The question is which of 15 films that contain zinc reaches a surface energy of 0.90 J/m² within 0.08 J/m². Calculations with r2SCAN in VASP address one candidate at a time. The table below lists the mean nearest-neighbour distance of every candidate, taken from earlier calculations.

\begin{tabular}{lrrr}
\hline
candidate & crystal structure & film & mean nearest-neighbour distance (Å) \\
\hline
Zn3SeS2(010) & Imm2 & 5.8 Å & 2.2966 \\
SrZnAsF(100) & P4/nmm & 8.1 Å & 2.4333 \\
ZnCd4Te5(11-20) & R3m & 9.1 Å & 2.7379 \\
Zn2HgTe3(11-20) & P3m1 & 4.4 Å & 2.6068 \\
Zn3SO2(110) & Cmc2\_1 & 5.1 Å & 1.9700 \\
ZnO(110) & rock salt & 6.0 Å & 2.0068 \\
ZnCdO2(11-20) & P3m1 & 5.1 Å & 1.9631 \\
ZnHg4Te5(11-20) & R3m & 4.5 Å & 2.7099 \\
ZnSiN2(100) & Pna2\_1 & 10.5 Å & 1.7603 \\
ZnSnO3(0001) & R-3 & 18.7 Å & 2.0057 \\
ZnS(10-10) & wurtzite & 13.1 Å & 2.2878 \\
LiZn3(0001) & P6\_3/mmc & 6.4 Å & 2.7032 \\
ZnHgSe2(11-20) & P3m1 & 4.1 Å & 2.4294 \\
ZnCdHgTe3(11-20) & P3m1 & 9.0 Å & 2.7006 \\
Ta2ZnO6(001) & P4\_2/mnm & 13.7 Å & 1.9203 \\
\hline
\end{tabular}

Guide for the choice: in earlier results on films that contain zinc, those with a larger mean nearest-neighbour distance mostly had a lower surface energy.

First candidate: Zn3SO2(110). Its surface energy is 0.71 J/m².

That is too low. Next comes a crystal with a smaller mean nearest-neighbour distance: Ta2ZnO6(001), at 1.9203 Å. It gives 2.16 J/m².

Too high. Next is ZnCdO2(11-20), with the larger mean nearest-neighbour distance of 1.9631 Å, giving 0.91 J/m².

This crystal matches the target of 0.90 J/m². The search ends after three runs.